Searching among crystals that contain antimony for a crystal with a chosen minimum direct gap

Which of 11 crystals that contain antimony has a minimum direct gap of 1.70 eV, to within 0.10 eV? The minimum direct gap is calculated for one candidate after another with PBEsol in Quantum ESPRESSO. Known values of mean atomic mass for the candidates are collected below.

| candidate | mean atomic mass (u) |
|---|---|
| Al4Sb3As (P3m1) | 68.52 |
| OsSb2 (Pnnm) | 144.58 |
| GaAlSb2 (Cm) | 85.06 |
| AgSbS2 (R3m) | 73.44 |
| LiNbAlSbO6 (Pm) | 34.46 |
| In3SbO6 (R3) | 56.22 |
| Al4GaSb2As3 (I-4m2) | 64.59 |
| LiMgSb (half-Heusler) | 51.00 |
| IrSbSe (Pca2_1) | 130.98 |
| KSbF6 (Fm-3m) | 34.36 |
| Al4Sb3As (P-43m) | 68.52 |

Guiding the choice is a rule from earlier results for crystals that contain antimony: as mean atomic mass rises, minimum direct gap mostly falls.

The first candidate is Al4GaSb2As3, with a minimum direct gap of 0.66 eV.

The value lies below the target. A candidate with a lower mean atomic mass is needed. LiNbAlSbO6, at 34.46 u, gives 2.89 eV.

From the last two results, a straight line points to a mean atomic mass of about 50.54 u. Closest to that is LiMgSb, with 51.00 u, which gives 1.73 eV.

The search is complete after three runs, since this crystal meets the target.